### Finding the biaxial strain in the (001) plane at which SrCoO3 (cubic perovskite) reaches a chosen in-plane stress

Using GPAW and PBEsol, we search for the biaxial strain in the (001) plane at which SrCoO3 (cubic perovskite) reaches an in-plane stress of -1.9 GPa within 0.3 GPa. Calculations are available only at the following settings: -1, -0.5, +0.5 and +1 %.

At -1 %, the first result is -2.6 GPa. So far the result is too low. We know that more stretching needs more tensile stress. Following that, the next run uses -0.5 % and yields -1.3 GPa. Between the neighbouring settings -1 % and -0.5 % lies the target, -1.9 GPa, but neither result is within the tolerance. The search therefore ends without a match. The closest is -0.5 %, giving -1.3 GPa. Interpolating in a straight line gives about -0.73 %.